# Reaching a target band gap in Si5Ge (I-4m2) by adjusting the biaxial strain in the (110) plane

The question here is at which biaxial strain in the (110) plane the band gap of Si5Ge (I-4m2) reaches 1.007 eV, within 0.009 eV. We answer it with r2SCANh calculations in VASP. The atomic positions and cell shapes were relaxed in advance, using PBEsol. The available settings are limited to -1.5, -1, -0.5 and 0 %.

The first calculation is done at 0 %. It comes out at 1.195 eV. The first run already used a setting at one end of the range, and its result came out too high. That leaves only the settings on one side, so the next run uses -1 %, which gives 1.072 eV. A linear estimate from the last two runs points to about -1.53 %. The nearest setting we can use is -1.5 %, and it gives 1.009 eV. This lies within the tolerance around the target of 1.007 eV, and the search stops after three runs.